Our task is to find, among 11 zirconium vacancies, a crystal whose defect formation energy is 16.0 eV, within 0.5 eV. Each candidate is calculated in turn with PBE, using GPAW 26.7.0.

We start from values of outward shift of the neighbours that were already calculated for every candidate:

| candidate | crystal structure | defect | mean outward shift of neighbours (Å) |
|---|---|---|---|
| ZrSiO4 | I4_1/a | Zr vacancy, cell of 23 atoms | 0.146 |
| ZrOs | CsCl type | Zr vacancy, cell of 31 atoms | 0.045 |
| Zr2Ag | I4/mmm | Zr vacancy, cell of 26 atoms | -0.047 |
| ZrHfGe2S2 | P4mm | Zr vacancy, cell of 23 atoms | 0.004 |
| Zr3GeO8 | I-42m | Zr vacancy (8-fold site), cell of 23 atoms | 0.180 |
| ZrN | rock salt | Zr vacancy, cell of 31 atoms | 0.065 |
| ZrC | rock salt | Zr vacancy, cell of 31 atoms | 0.105 |
| ZrMo2 | cubic Laves | Zr vacancy, cell of 23 atoms | -0.012 |
| BaZrO3 | cubic perovskite | Zr vacancy, cell of 39 atoms | 0.111 |
| Zr2SiGeO8 | Cmm2 | Zr vacancy (site 2 of 2), cell of 23 atoms | 0.117 |
| Zr3CN2 | I4/mmm | Zr vacancy (next to 4 C and 2 N), cell of 29 atoms | 0.079 |

To choose the next candidate, we use a trend seen in earlier results for zirconium vacancies: where the outward shift of the neighbours is larger, the defect formation energy is mostly higher as well.

1. First we calculate the Zr vacancy in ZrC and find 9.0 eV.
2. We fall short of the target, so the next candidate is the Zr vacancy in Zr3GeO8, with a larger outward shift of the neighbours of 0.180 Å. Its result is 16.6 eV.
3. The value lies above the target. Moving to a smaller outward shift of the neighbours, we calculate the Zr vacancy in ZrSiO4, whose outward shift of the neighbours is 0.146 Å, and get 16.5 eV.

That is close enough to the target of 16.0 eV, so this crystal is our answer.